At which share of In replaced by Zr does the lattice parameter a of InN (zinc blende) reach 4.9856 Å, within 0.0009 Å? We answer this with r2SCAN+rVV10 calculations in the unnamed code. The available settings are 0, 3.7, 6.25 and 12.5 %. Runs at any other setting are not possible.

Our first calculation is at 6.25 %. It yields 4.9926 Å. This is too high. One run does not show which way to go, so we try 12.5 %. It gives 5.0025 Å. The result moved further from the target. A run on the other side, at 0 %, gives 4.9851 Å. That is within the tolerance, so the search stops here.

The following table collects the runs described above. The first run made is at the top.

```
share replaced (%)	a (Å)
6.25	4.9926
12.5	5.0025
0	4.9851
```